Which of 10 crystals that contain niobium has a maximum zone-centre phonon frequency without LO shift of 530.5 cm⁻¹, within 10.0 cm⁻¹? To answer this, the maximum zone-centre phonon frequency without LO shift was calculated for one candidate at a time with MACE-MPA-0 in MACE.

Earlier calculations provide the volume per atom of each candidate, as given in the table below.

| candidate | volume per atom (Å³) |
|---|---|
| NbReSi2Ge2 (Cm) | 14.492 |
| NbO2 (rutile) | 12.227 |
| Ti2Nb3N5 (R-3m) | 10.351 |
| TaNbAsP (Imm2) | 16.514 |
| Hf2NbC2N (P3m1) | 11.910 |
| Nb4MoCN4 (P3m1) | 10.888 |
| Nb2WMo (Pmm2) | 16.913 |
| Ta3Nb3In2 (Pmm2) | 18.781 |
| TaNb2Co8Mo (P-4m2) | 12.601 |
| NbAlMo2 (Heusler) | 16.251 |

For crystals that contain niobium, earlier results indicate that the maximum zone-centre phonon frequency without LO shift is mostly lower where the volume per atom is larger. This relation was used to choose candidates. To begin, Nb4MoCN4 is taken, giving a maximum zone-centre phonon frequency without LO shift of 572.5 cm⁻¹. The value lies above the target. The search therefore moves to Hf2NbC2N, whose volume per atom of 11.910 Å³ is larger, and obtains 592.1 cm⁻¹. The result for Hf2NbC2N moved away from the target, contrary to the rule of thumb, so the volume per atom is evidently not all that counts. As the value is above the target, TaNb2Co8Mo is chosen next for its larger volume per atom of 12.601 Å³, and it gives 318.8 cm⁻¹. From a straight line through the two most recent results, the target corresponds to a volume per atom of roughly 12.066 Å³. The nearest remaining candidate, NbO2 (12.227 Å³), gives 534.2 cm⁻¹. The search thus ends with this crystal, which meets the target within the tolerance.